On the pressure required for a given mean nearest-neighbour distance in Ga2Cd2O5 (P-3m1)

The aim is to find the pressure at which Ga2Cd2O5 (P-3m1) has a mean nearest-neighbour distance of 2.126 Å, to within 0.001 Å. Calculations were carried out with rev-vdW-DF2 in VASP. Calculations are available only at 0, 2, 4 and 6 GPa.

At 0 GPa, the initial calculation yields 2.133 Å. The result up to this point is too high. Given that pressure usually brings the atoms closer together, the setting 4 GPa is taken next, and it gives 2.119 Å. According to a straight line through the last two values, the target should be met at roughly 2.0 GPa. The run at 2 GPa, the nearest setting available, gives 2.126 Å. This agrees with the target of 2.126 Å within the tolerance, and the search ends after three runs.